Among 11 crystals that contain potassium, the one with a density of 4.23 g/cm³, within 0.10 g/cm³, was sought. The density was calculated for one candidate at a time at the PBE level with CP2K 2026.2. Values of the mean atomic mass, available for all candidates beforehand, are collected below.

```
candidate           mean atomic mass (u)
CsK3Hg4Sb4 (P2/m)                 128.30
K2Na2Pb2PN3 (Fmm2)                 61.16
CsK3Cl4 (Pm-3m)                    49.00
K2ReI6 (Fm-3m)                    113.98
CsKBr2 (P4/mmm)                    82.95
KYPt2Sb2 (Pmm2)                   126.95
KSrNb2O6 (P4/mmm)                  40.85
KAlTeS (Pmm2)                      56.44
KBa4P3O (I4/mcm)                   77.48
K4NiPdAs4 (C2/m)                   62.12
KHf2InSe6 (Amm2)                   98.47
```

Earlier results for crystals that contain potassium show that those with a higher mean atomic mass mostly have a higher density. This trend was used to guide the choice of candidates. Initially, K4NiPdAs4 was calculated, and its density was found to be 3.64 g/cm³. A crystal with a higher mean atomic mass was required, since the result was too low. For KBa4P3O, with 77.48 u, the calculation yielded 4.19 g/cm³. This crystal matches the target of 4.23 g/cm³ within the tolerance and was accordingly taken as the result of the search.